A search among crystals that contain silicon for a prescribed density

Among 16 crystals that contain silicon, a crystal is sought whose density equals 9.71 g/cm³ to within 0.30 g/cm³. Candidates are calculated one after the other with PET-OMat-S in UPET. The following table gives the mean atomic mass of every candidate, which is known in advance.

| candidate | structure | mean atomic mass (u) |
|---|---|---|
| Si3Sn2 | R3m | 64.3 |
| TaV5Si2C4 | P-3m1 | 45.0 |
| PtIrSiGe | Pmn2_1 | 122.0 |
| NbVSi2 | Cmmm | 50.0 |
| WSi2 | P6_222 | 80.0 |
| Hf6VSiC4 | P-6m2 | 99.8 |
| Si3Ge4C | P3m1 | 48.3 |
| Si4GeSnC4 | Imm2 | 35.2 |
| ScNbSi2 | Pmc2_1 | 48.5 |
| Si2GeN4 | R3m | 26.4 |
| Hf2TaSi2Ge4 | C222 | 98.3 |
| NiCuSi2 | Pmn2_1 | 44.6 |
| SiGe2PbS5 | Cm | 60.1 |
| Si5Ge3SnC3 | Pm | 42.8 |
| Si11Sn | C2 | 35.6 |
| Na2SiO3 | Cmc2_1 | 20.3 |

Among crystals that contain silicon, a higher mean atomic mass has mostly gone with a higher density in earlier results, and the search makes use of this.

Starting with Si11Sn, the calculation gives a density of 2.76 g/cm³. This is too low, so a crystal with a higher mean atomic mass is taken next: Hf6VSiC4, whose mean atomic mass is 99.8 u. It gives 11.23 g/cm³. A straight line through the last two results puts the target at a mean atomic mass of about 88.3 u. Of the remaining candidates, WSi2 comes nearest (80.0 u), and it gives 9.75 g/cm³. This crystal is the one looked for, and no further candidates need to be examined.